### A screen of crystals that contain lanthanum for a chosen elastic constant C12

Using PBE in VASP, we calculate the elastic constant C12 of 13 crystals that contain lanthanum one by one until a value of 62 GPa, within 3 GPa, is found. As a starting point, the table below gives the formation energy of each candidate, taken from earlier calculations.

| candidate | formation energy (eV/atom) |
|---|---|
| LaH2Cl (P6/mmm) | −1.104 |
| LaScAl2O6 (P-3m1) | −3.105 |
| La2SnPbO6 (R-3) | −2.393 |
| LaBi3 (Cu3Au type) | −0.564 |
| La3InSi (Pm-3m) | −0.259 |
| La2ZnAu (P4/mmm) | −0.558 |
| LaIn2N3 (P-3m1) | −0.216 |
| KLaHf2O6 (Fm-3m) | −3.217 |
| La3InB (Pm-3m) | −0.180 |
| La2Se2S (P-6m2) | −1.810 |
| Li3LaAsP (P3m1) | −1.030 |
| LaSnPb2 (P4/mmm) | −0.487 |
| LaTlO3 (cubic perovskite) | −1.536 |

In crystals that contain lanthanum, as earlier results show, those with a higher formation energy mostly have a lower elastic constant C12. The search is directed accordingly.

The search begins with LaBi3. Its elastic constant C12 is 50 GPa.

With the result below the target, we continue with LaH2Cl, whose formation energy is lower at −1.104 eV/atom. It gives 26 GPa.

Contrary to the rule of thumb, LaH2Cl takes the result further from the target. The formation energy evidently does not decide alone, and we continue. With the result below the target, we continue with La2SnPbO6, whose formation energy is lower at −2.393 eV/atom. It gives 91 GPa.

A straight line through the last two results puts the target at a formation energy of about −1.818 eV/atom. Of the crystals left, La2Se2S comes nearest, with −1.810 eV/atom, and gives 62 GPa.

No further crystals need to be examined, since this one meets the target within the tolerance.